### Search for a target defect formation energy among point defects in crystals that contain yttrium

Calculations with PBEsol in VASP, made for one candidate at a time, are used to identify which of 12 point defects in crystals that contain yttrium has a defect formation energy of 13.756 eV, within 0.500 eV.

Values of the outward shift of the neighbours, taken from earlier calculations, are shown for every candidate in the table.

```
candidate,crystal structure,defect,mean outward shift of neighbours (Å)
LaYAl2O6,Imm2,"Al vacancy, cell of 39 atoms",0.1
YNbB4,Pmmm,"Nb vacancy, cell of 23 atoms",0.0
NaYPd10,P6/mmm,"Pd vacancy (8-fold site), cell of 35 atoms",-0.1
YMg,P-6m2,"Y vacancy (next to 3 Mg and 9 Y), cell of 23 atoms",0.0
YScO3,R3c,"Y vacancy, cell of 29 atoms",0.3
YScTa2O8,P2,"Y-on-Ta antisite (site 2 of 2), cell of 24 atoms",0.2
YInN2,P4/mmm,"N vacancy (next to 4 In and 2 Y), cell of 31 atoms",0.0
Y3TlC,Pm-3m,"Y-on-Tl antisite, cell of 40 atoms",0.1
YMg2,P6_3/mmc,"Mg-on-Y antisite, cell of 36 atoms",0.0
YSi2,P6/mmm,"Y vacancy, cell of 23 atoms",0.0
Y3InN4,Pmmm,"Y-on-In antisite, cell of 32 atoms",0.0
YZnCuP2,P3m1,"P vacancy (next to 1 Cu and 3 Zn), cell of 29 atoms",-0.2
```

Earlier results for point defects in crystals that contain yttrium show that those with a larger outward shift of the neighbours mostly have a higher defect formation energy, and this guides the choice.

1. The first candidate is the Y-on-In antisite in Y3InN4, with a calculated defect formation energy of -4.080 eV.
2. Too low a result leads to the Y-on-Ta antisite in YScTa2O8, a candidate with a larger outward shift of the neighbours (0.2 Å). The calculation gives 4.329 eV.
3. This is too low, so a crystal with a larger outward shift of the neighbours comes next: the Y vacancy in YScO3, whose outward shift of the neighbours is 0.3 Å. It gives 13.466 eV.

With this value inside the tolerance, the search is complete after three runs.